Biaxial strain in the (10-10) plane at which Ta3AlC2 (P6_3/mmc) attains the wanted mean nearest-neighbour distance

The biaxial strain in the (10-10) plane at which the mean nearest-neighbour distance of Ta3AlC2 (P6_3/mmc) reaches 2.296 Å within 0.001 Å is sought. It is determined by PBEsol calculations with VASP. Only -1.5, -0.75, 0, +0.75 and +1.5 % are supported as settings for new runs.

At 0 %, a value of 2.292 Å is obtained. It is known that stretching a crystal usually moves its atoms apart. With the current value too low, +0.75 % was therefore chosen next, and 2.295 Å was obtained. The target of 2.296 Å is thus met within the tolerance, and the search is concluded after two runs.